**Tuning the volume per atom of Rb2S3 (Cmc2_1) by biaxial strain in the (100) plane**

Problem: find the biaxial strain in the (100) plane for which the volume per atom of Rb2S3 (Cmc2_1) equals 32.38 Å³ within a tolerance of 0.04 Å³. Calculations use PET-OMat-S in UPET 0.3.1. Consider only -1, -0.5, 0, +0.5 and +1 %, since runs at any other setting are not possible here.

At -0.5 %, the calculation yields 31.92 Å³.

The current result is too low. It is known that stretching a crystal usually gives it more volume. The search therefore moves to +0.5 %, which gives 32.30 Å³.

The value moved toward the target but did not reach it, so we continue to +1 %. The result is 32.50 Å³.

Result. Between +0.5 % and +1 % there is no further setting, and the target 32.38 Å³ lies between their results. Neither is within the tolerance. The best available choice is +0.5 %, which gives 32.30 Å³. Interpolating linearly, the target corresponds to about +0.70 %.

The following table lists each run in turn, from first to last.

| strain (%) | volume per atom (Å³) |
|---|---|
| -0.5 | 31.92 |
| 0.5 | 32.30 |
| 1 | 32.50 |